Among 11 crystals of space group I-4m2, I searched for one with a formation energy within 0.090 eV/atom of -2.472 eV/atom, calculating the candidates one at a time with SevenNet-0 in SevenNet.

Earlier calculations give the volume per atom of all candidates, as listed below.

```
candidate  volume per atom (Å³)
GeBiSbS4                   24.8
BaNbMnP2                   20.6
GeBiSbSe4                  28.0
TaInSi2O8                  10.9
TiGe                       17.0
ErMnCoSi2                  15.0
ZrSiO4                     11.9
Cd5S4O                     24.2
GaIn2As2P                  26.4
HfNiIrSi2                  14.7
GeBiSbTe4                  33.7
```

I relied on a trend seen in earlier results for crystals of space group I-4m2: where the volume per atom is larger, the formation energy is mostly higher as well.

The first candidate is Cd5S4O, and its formation energy comes out as -0.685 eV/atom. The result lies above the target, so the next candidate was TaInSi2O8, with a smaller volume per atom of 10.9 Å³. Its result is -2.491 eV/atom. I therefore take this crystal as the answer to the search, after two runs in total.